For SiGe (zinc blende), the thickness of a hydrogen-capped film with (110) faces is varied until the band gap is within 0.05 eV of 1.13 eV. All runs use PBEsol in Quantum ESPRESSO 7.5. Runs exist for 3.9, 5.9, 7.9 and 9.8 Å only. Other settings are not covered.

The search starts at 9.8 Å, which gives 0.99 eV.

7.9 Å is run second. The first run used an extreme setting and gave too low a value, which leaves only settings on one side. The value for 7.9 Å is 1.15 eV. That lies within the tolerance, so no further runs are made.